This search finds the biaxial strain in the (0001) plane that gives ZnS (P6_3mc) a minimum direct gap of 2.177 eV, within 0.009 eV. Each run is a PBEsol calculation in SIESTA. The accessible settings are limited to 0, +0.5, +1 and +1.5 %.

The search starts at +1 %, which gives 2.241 eV. The value lies above the target. With one point the direction is unknown, so a second run follows at +1.5 %, giving 2.176 eV. This matches the target within the tolerance. The search ends here, after two runs. An interpolation between runs puts the setting for exactly 2.177 eV near +1.492 %.